We want the density of ZnS (P6_3mc) to be 4.00 g/cm³, within 0.01 g/cm³. The question is which biaxial strain in the (0001) plane gives this. Calculations with r2SCAN in VASP answer it. Only the following settings can be computed: -1.2, 0, +1.2 and +2.4 %.

We start at 0 %. The result is 4.14 g/cm³. The value so far is too high. We know that stretching a crystal usually lowers its density. So the next setting is +2.4 %, on the side this points to. It gives 4.00 g/cm³. This meets the target of 4.00 g/cm³ within the tolerance. The search took two runs.